**Tuning of SiGe (zinc blende) toward a target electron affinity by means of the thickness of a hydrogen-capped film with (110) faces**

The thickness of a hydrogen-capped film with (110) faces at which the electron affinity of SiGe (zinc blende) reaches 2.574 eV, within 0.030 eV, is determined from calculations with HSE06@PBE in GPAW 26.7.0. The geometries were not relaxed in these calculations but had been optimized earlier with PBE. The set of settings for which runs are possible is limited to 4, 5.9, 7.9 and 9.9 Å.

Starting at 5.9 Å, the calculation yields 2.924 eV. A second run is required because the first value lies above the target and a single point does not indicate the direction. At 7.9 Å, 3.082 eV is obtained. The previous step went in the wrong direction, so the next calculation is performed at 4 Å, on the other side, and gives 2.583 eV. This is within the tolerance of the target, 2.574 eV, and the search was ended after three runs.